Among 12 crystals of three elements, we look for one with an effective electron mass of 0.563 mₑ, to within 0.010 mₑ. Calculations use PBE+D3 in GPAW, one candidate per run. From earlier calculations, the band gap of each candidate is already known:

```
candidate,structure,band gap (eV)
GaAlP2,P3m1,1.583
Al2InP3,P3m1,1.299
InAlN2,P3m1,0.927
K2SiF6,Fm-3m,7.393
Al2InSb3,P3m1,0.622
CsBaI3,cubic perovskite,3.579
Al4SbAs3,Amm2,0.791
Cd2PbTe3,P3m1,1.020
CdHgBr4,P-4m2,1.804
Mg3ZnSe4,P4/mmm,0.337
CsSrI3,cubic perovskite,3.704
ZnSiN2,R3m,0.662
```

We choose candidates with one rule in mind: in earlier results for crystals of three elements, those with a larger band gap mostly had a larger effective electron mass.

We start with Cd2PbTe3. Its effective electron mass comes out as 0.198 mₑ. That's too low, so next is a crystal with a larger band gap: K2SiF6, at 7.393 eV. It gives 0.568 mₑ. This crystal meets the target, and the search ends after two runs.